### Screening crystals of space group R3m for a target maximum zone-centre phonon frequency without LO shift

The task is to find, among 12 crystals of space group R3m, a crystal whose maximum zone-centre phonon frequency without LO shift is 533 cm⁻¹ within 20 cm⁻¹. Each candidate is computed in turn with PET-OMat-S in UPET.

Here are the candidates together with their volume per atom, taken from earlier calculations.

```
candidate   volume per atom (Å³)
Al3CoN                     12.98
Ti2AlPd2P                  17.21
CuPtSeO                    14.67
SnPbTeS                    29.99
AlIn6As2P5                 26.45
NiCu4AgSn2                 15.05
Ni3Ag4Mo                   14.87
Al4GeC2                    14.48
AgSbS2                     24.19
GaInSbP                    28.30
YAlAsP                     26.82
Mn2NiAuPb2                 20.65
```

To guide the choice, we use a trend from earlier results for crystals of space group R3m: those with a larger volume per atom mostly have a lower maximum zone-centre phonon frequency without LO shift. A first calculation on AgSbS2 returns 302 cm⁻¹. To bring the value up, the next candidate has a smaller volume per atom: Ti2AlPd2P (17.21 Å³). It returns 321 cm⁻¹. As the value falls short of the target, the next candidate should have a smaller volume per atom. This is Al3CoN, at 12.98 Å³, which gives 617 cm⁻¹. By a straight line through the two latest results, the target lies near a volume per atom of 14.18 Å³. Trying Al4GeC2 (14.48 Å³) gives 805 cm⁻¹. For Al4GeC2, the outcome runs against the tendency, so volume per atom does not account for everything. The search goes on. To bring the result down, the search picks a crystal with a larger volume per atom: NiCu4AgSn2 (15.05 Å³). It gives 193 cm⁻¹. Too low, then. Next is CuPtSeO, whose volume per atom of 14.67 Å³ is smaller, and it yields 528 cm⁻¹. That result matches the target of 533 cm⁻¹, and the search stops after six runs.